To find the strain along [100] under uniaxial stress that brings the mean nearest-neighbour distance of TaW3Te3Se5 (Pm) to 2.5942 Å (within 0.0005 Å), a series of PBE+D3(BJ) calculations was run in VASP 6.6.1. Runs are available only at -1.5, -0.75, 0 and +0.75 %.

Starting at 0 % yields 2.5917 Å. At this stage the value is too low. Given that stretching a crystal usually moves its atoms apart, +0.75 % is the setting to try. It returns 2.5941 Å. That is within tolerance of the target, so the search stops here.